### A screen of crystals that contain oxygen for a desired band gap

This section seeks, among 15 crystals that contain oxygen, a crystal whose band gap equals 3.144 eV to within 0.200 eV, with each candidate calculated in turn using r2SCAN+D4 as implemented in VASP 6.6.1. The crystal structures used in these calculations had previously been relaxed with PBE+D3(BJ).

Each candidate's mean atomic mass is available beforehand and is given in the following table.

| candidate | mean atomic mass (u) |
|---|---|
| AlOF (Pmmn) | 21 |
| BiClO (P4/nmm) | 87 |
| Bi4BrCl3O4 (Amm2) | 91 |
| AlAuO2 (P4/mmm) | 64 |
| SI2O6 (C2/c) | 42 |
| GaHgO2 (P4mm) | 76 |
| GaAgO2 (P4/mmm) | 52 |
| CaCdH4O4 (P2/m) | 22 |
| Na2Tl2Br2O (I4/mmm) | 90 |
| Bi2SO2 (R-3m) | 96 |
| H2O (I4_1/amd) | 6 |
| K2Na2Br2O (I4/mmm) | 43 |
| AlAuSeO (Pmm2) | 80 |
| SrH4O3 (Pmc2_1) | 17 |
| LiGaO2 (P4mm) | 27 |

The choice of candidates is guided by earlier results for crystals that contain oxygen, in which the band gap is mostly smaller where the mean atomic mass is higher.

Starting with SrH4O3, the calculation gives a band gap of 4.986 eV.

With the value too high, the next choice is K2Na2Br2O, which has a higher mean atomic mass of 43 u and gives 1.619 eV.

From a straight line through the last two results, the target should correspond to a mean atomic mass of roughly 31 u, and the nearest remaining candidate, LiGaO2 with 27 u, gives 0.379 eV.

The outcome for LiGaO2 goes against the rule of thumb, since it lies further from the target, and so the mean atomic mass cannot be all that matters. The search carries on. Because the value is below the target, AlOF is tried next, since its mean atomic mass of 21 u is lower. It returns 6.422 eV.

Drawing a straight line through the two most recent results places the target near a mean atomic mass of 24 u, so CaCdH4O4, the closest of those left at 22 u, is calculated next and yields 3.197 eV.

The search therefore ends with this crystal, which matches the target of 3.144 eV after five runs.